The search determines the strain along [0001] under uniaxial stress at which the minimum direct gap of Ga3AsP2 (P3m1) reaches 0.88 eV to within 0.01 eV, using PBEsol calculations in GPAW 26.7.0. Values exist only at 0, +0.75, +1.5 and +2.25 %, with no intermediate settings.

The search starts at 0 %, with 1.10 eV. With the first run at the end of the range already too high, the remaining candidates lie on one side. Of these, +0.75 % comes next and gives 1.03 eV. A straight line through the last two runs reaches the target at about +2.36 %, and the nearest available setting, +2.25 %, gives 0.88 eV. This is within the tolerance of the target, and the search ends.

The following table lists all runs in chronological order.

```
strain (%)	minimum direct gap (eV)
0	1.10
0.75	1.03
2.25	0.88
```